Here we search among crystals. There are 10 crystals that contain nitrogen to choose from. We want a band gap of 0.416 eV (within 0.050 eV). Each calculation uses FLEUR with WC and covers one candidate. A note on structures. These were relaxed with PBEsol before the calculations here.

The table below lists the mean atomic mass of each candidate. These values are already known.

```
candidate,structure,mean atomic mass (u)
TaVCN,R3m,64.48
TaMo3N4,P-6m2,65.60
MgSiN2,R-3m,20.10
Y4Sc2GaInN8,Cm,46.38
Y6ScInN8,C2/m,50.33
Y2ScGaN4,C2/m,43.56
Fe2N,P-31m,41.90
YIn2N3,Immm,60.09
ScInN2,P-4m2,46.95
Nb2WCN2,P-6m2,68.28
```

Among crystals that contain nitrogen, a higher mean atomic mass mostly goes with a smaller band gap. This guides our choice.

1. We start with Y4Sc2GaInN8. The result is 0.730 eV.
2. Since the value exceeds the target, the next candidate should have a higher mean atomic mass. This is ScInN2, at 46.95 u, which yields 1.245 eV.
3. Against expectation, ScInN2 moved us away from the target. The mean atomic mass does not settle everything. We continue the search. Since the value exceeds the target, the next candidate should have a higher mean atomic mass. This is YIn2N3, at 60.09 u, which yields 0.448 eV.

We have found the crystal we were looking for. The search is over.